Our target is a film height of 3.45 Å for Mg4I5Br3 (single layer), within 0.01 Å. We vary the biaxial strain in its plane and calculate each setting with PBEsol in VASP 6.6.1. We restrict the search to 0, +1.5, +3 and +4.5 %, since these are the only settings at which a run is possible.

The first run, at +3 %, gives 3.37 Å. Too low. With only one run we lack a direction, so we calculate at +4.5 % and find 3.32 Å. If we draw a straight line through the last two results, it hits the target near +0.6 %. At 0 %, the nearest setting, we obtain 3.46 Å. This is within the tolerance, so the search stops here.

For reference, the table sets out all the runs so far, from first to last.

| strain (%) | height (Å) |
|---|---|
| 3 | 3.37 |
| 4.5 | 3.32 |
| 0 | 3.46 |